Among 12 crystals of three elements, we search for one with a bulk modulus of 370.05 GPa within 8.00 GPa. Candidates are computed one by one using r2SCAN in the unnamed code. The table below lists the volume per atom of each candidate, known from earlier calculations.

| candidate | volume per atom (Å³) |
|---|---|
| Nb2GaC (P6_3/mmc) | 14.4 |
| MgSn2Bi2 (R-3m) | 30.1 |
| Sc2InCo (P4/mmm) | 19.1 |
| W3P2C (R32) | 13.1 |
| CaNbO3 (cubic perovskite) | 12.8 |
| In4CoPd (P4/mmm) | 20.5 |
| Cu2PtW (P4/mmm) | 13.8 |
| Al6CuW (P4/mmm) | 14.8 |
| Ga2AsP (P3m1) | 21.5 |
| WMo3N4 (P-6m2) | 10.0 |
| Ta3GaRu2 (P4/mmm) | 16.1 |
| TaNb2C3 (P-6m2) | 11.6 |

The choice of candidates relies on a trend from earlier results for crystals of three elements: a larger volume per atom mostly goes with a lower bulk modulus. We begin with Al6CuW, obtaining 124.45 GPa. Next is TaNb2C3, whose volume per atom of 11.6 Å³ is smaller. Its result is 287.30 GPa. Linear estimation from the latest pair suggests a volume per atom near 10.0 Å³, so WMo3N4 (10.0 Å³) is next, yielding 372.54 GPa. This identifies the crystal sought, which concludes the search.